Using the unnamed code with PBE, a series of runs is made to locate the pressure at which the shortest interatomic distance of Cs2AgBiBr6 (Fm-3m) matches 2.66 Å to within 0.02 Å. Calculations can be run only at the following settings: -2, -1, 0, 0.7, 1.5, 3, 5, 7.5 and 10 GPa.

The first run, at 0 GPa, gives 2.85 Å. The value so far is too high. Since pressure usually brings the atoms closer together, the next setting lies on the side this indicates, and 1.5 GPa gives 2.78 Å. On a linear estimate from the two most recent runs, the target lies near 4.07 GPa. A run at 5 GPa, the nearest available setting, gives 2.67 Å. That lies within tolerance of the target of 2.66 Å, and the search stops after three runs.

The table below gives each of the runs described above, in the order in which they were completed.

| pressure (GPa) | shortest distance (Å) |
|---|---|
| 0 | 2.85 |
| 1.5 | 2.78 |
| 5 | 2.67 |